The task is to find the pressure at which ZrWS4 (P2/m) has a lattice parameter c of 5.894 Å. A deviation of 0.002 Å is allowed. Each run is a calculation with rev-vdW-DF2, done in VASP. Only the following settings can be computed: 0, 0.5, 1 and 1.5 GPa.

First, a run at 0 GPa. This gives 5.911 Å. The value so far is too high. We know that pressure usually shortens the lattice parameters. So the next setting is 1 GPa, on the side this points to. It gives 5.887 Å. Fit a straight line to the last two points. The target falls at about 0.71 GPa. So the next run is at 0.5 GPa. It gives 5.899 Å. The answer is that no available setting works. The target 5.894 Å lies between the results of the neighbours 0.5 GPa and 1 GPa, and both are outside the tolerance. The closest is 0.5 GPa, giving 5.899 Å. A straight line through the two results reaches the target near 0.71 GPa.